Finding the biaxial strain in the (001) plane that gives ScTaPb2O6 (Amm2) a target minimum optical phonon frequency

The minimum optical phonon frequency of ScTaPb2O6 (Amm2) should come to 39.0 cm⁻¹, within 0.9 cm⁻¹. I search over the biaxial strain in the (001) plane, with PBE in the unnamed plane-wave code. I can only run the calculation at -2, -1, 0, +1 and +2 %.

At 0 % the result is 43.8 cm⁻¹. Too high, direction unknown. I try +1 % and get 39.1 cm⁻¹. This result is within the tolerance, so no further runs are needed.